Locating the wanted band gap among sheets that contain germanium

The search covers 9 sheets that contain germanium and looks for a band gap of 1.2 eV within 0.1 eV. Each candidate is calculated in turn with PBE+D3(BJ) in Quantum ESPRESSO 7.5. From earlier calculations, the candidates have the following values of mean nearest-neighbour distance:

```
candidate                              form  mean nearest-neighbour distance (Å)
GeSn3S8                        single layer                               2.5137
GeS2                               4 layers                               2.2498
Al2GeI2                 parallel, I over Ge                               2.7370
GeSnSe4                        single layer                               2.6104
Ge2CO2                             3 layers                               1.8458
GeSnS4                             2 layers                               2.4617
GeSeS                              3 layers                               2.4804
Ge2P2Te                            2 layers                               2.4251
GeSe2      turned 180°, Se over a deeper Se                               2.5711
```

In earlier results on sheets that contain germanium, mean nearest-neighbour distances and band gaps mostly move in opposite directions, a larger mean nearest-neighbour distance going with a smaller band gap. The search relies on this. First, GeSe2 is calculated. Its band gap is 0.0 eV. To raise the result, GeS2 is tried, with a smaller mean nearest-neighbour distance of 2.2498 Å. It gives 1.1 eV. With this crystal the target 1.2 eV is met, and the search ends after two runs.